For FeBi2Se4 (single layer), the aim is to find the biaxial strain in its plane at which the work function becomes 5.33 eV, within 0.03 eV. This was done with LDA, using VASP 6.6.1. Keep in mind that we can run it at 0, +1.5, +3 and +6 %, and at no other setting.

I started at 0 %, which gave 5.12 eV. Next comes +1.5 %, with a result of 5.21 eV. The reason for this choice is that the first run, at an end of the available settings, gave a value that was too low, which leaves only one side open.

Going by a straight line through the last two points, the target should be reached near +3.5 %. The nearest available setting, +3 %, gave 5.27 eV. The direction was right, but the step was too small. The next run, at +6 %, gave 5.42 eV. The closest result comes from +3 %, at 5.27 eV, and it still lies outside the tolerance. The target of 5.33 eV sits between the results for +3 % and +6 %, two neighbouring settings, and a straight line between those results would reach it at about +4.2 %.